I want the biaxial strain in the (001) plane at which TiO2 (I4_1/amd) has a minimum direct gap of 2.446 eV, to within 0.010 eV. To find it, I run PBEsol calculations in Quantum ESPRESSO. For the calculations, I am limited to -2, -1, 0, +1 and +2 %.

I start at +2 %, which gives 2.337 eV.

Starting from the extreme setting gave a value that is too low, so I move inward to +1 %. The result is 2.385 eV.

The straight line through the last two runs crosses the target at about -0.3 %. I therefore calculate at 0 %, the nearest setting, which yields 2.440 eV.

With this I have met the target of 2.446 eV after three runs.